Among 9 crystals that contain indium, one with a minimum direct gap of 0.9 eV is wanted. Results within 0.1 eV count as a match. The minimum direct gap comes from LDA calculations in SIESTA, done for one candidate after another.

We begin with known values. The following table gives the volume per atom of each candidate from earlier calculations.

```json
[
  {"candidate": "Al2In3Sb3P2 (Imm2)", "volume per atom (Å³)": 28.128},
  {"candidate": "AlInAsP (Pmm2)", "volume per atom (Å³)": 23.658},
  {"candidate": "GaInTeS (Pmn2_1)", "volume per atom (Å³)": 24.358},
  {"candidate": "ScInCu2O4 (P-3m1)", "volume per atom (Å³)": 12.706},
  {"candidate": "YScInN3 (P3m1)", "volume per atom (Å³)": 12.414},
  {"candidate": "AlInP2 (R3m)", "volume per atom (Å³)": 22.581},
  {"candidate": "In2SeS (C2/m)", "volume per atom (Å³)": 23.369},
  {"candidate": "AlInS3 (R-3c)", "volume per atom (Å³)": 18.831},
  {"candidate": "InTlS2 (R-3m)", "volume per atom (Å³)": 23.040}
]
```

Among crystals that contain indium, a larger volume per atom mostly goes with a smaller minimum direct gap. This is known from earlier results. It helps us choose the next candidate. First, Al2In3Sb3P2 is calculated. The result is 0.3 eV. The result falls short of the target. The next crystal needs a smaller volume per atom. InTlS2 fits this with 23.040 Å³. Its result is 1.0 eV. This crystal meets the target. No further candidates need to be checked.